Adjusting biaxial strain in the (100) plane to set the minimum direct gap of K6Si2O7 (P2_1/c)

The question is at which biaxial strain in the (100) plane the minimum direct gap of K6Si2O7 (P2_1/c) equals 3.405 eV, to within 0.010 eV. It is answered by PBE calculations carried out in VASP. Runs are available only at the following settings: 0, +1.5, +3 and +4.5 %.

Run 1, at 0 %: 3.498 eV.

The initial run, at the outermost available setting, gave a value that is too high. One side of the range is left. +3 % is tried next and yields 3.317 eV.

From a linear estimate the target lies at about +1.5 %. At +1.5 %, the nearest available setting, the value is 3.411 eV.

At +1.5 %, with 3.411 eV, the condition is fulfilled, and the search ends after three runs.

The following table lists the runs above in the order in which they were made.

```
strain (%)  minimum direct gap (eV)
0                             3.498
3                             3.317
1.5                           3.411
```